Using VASP with r2SCAN+rVV10, I searched for the pressure at which the maximum zone-centre phonon frequency without LO shift of ScInAsCl (R3m) comes to 393.92 cm⁻¹, within 2.00 cm⁻¹. The settings we could run are 0, 2, 4 and 8 GPa. Nothing in between was computed.

First run at 2 GPa: 381.74 cm⁻¹.

The value is below the target, but one run says nothing about the slope. A second run at 0 GPa gives 375.79 cm⁻¹.

A straight line through the last two runs reaches the target at about 6.1 GPa. The nearest available setting is 8 GPa, which gives 412.56 cm⁻¹.

Drawing a straight line through the last two results puts the target near 3.9 GPa. I ran the nearest setting, 4 GPa, and got 393.32 cm⁻¹.

This one is inside the tolerance, and the search ends with four runs.

All runs described above are collected in the table below, in run order.

```
pressure (GPa)	max. phonon at Γ, no LO shift (cm⁻¹)
2	381.74
0	375.79
8	412.56
4	393.32
```